The question is which of 9 crystals with the wurtzite structure has a band gap of 0.6 eV, within 0.1 eV. The band gap is calculated with LAK in VASP 6.6.1, for one candidate at a time. The crystal structures had been relaxed with PBEsol before these calculations.

The candidates and their known values of mean atomic mass are shown below.

| candidate | mean atomic mass (u) |
|---|---|
| ZnTe | 96.5 |
| WN | 98.9 |
| HgTe | 164.1 |
| SiGe | 50.4 |
| ZnS | 48.7 |
| MnTe | 91.3 |
| ZnSe | 72.2 |
| SiC | 20.0 |
| InAs | 94.9 |

Among crystals with the wurtzite structure, the mean atomic mass and the band gap mostly move in opposite directions. So a higher mean atomic mass points to a smaller band gap. This guides the next choice.

The first candidate is WN. Its band gap comes out as 0.0 eV.

The value is too low. So the search moves to a lower mean atomic mass. The next candidate is ZnSe (72.2 u), which gives 2.5 eV.

A straight line through the last two results puts the target at a mean atomic mass of about 92.5 u. Of the candidates left, MnTe comes nearest, at 91.3 u. It gives 0.6 eV.

The value is close enough to 0.6 eV. This crystal is therefore the answer.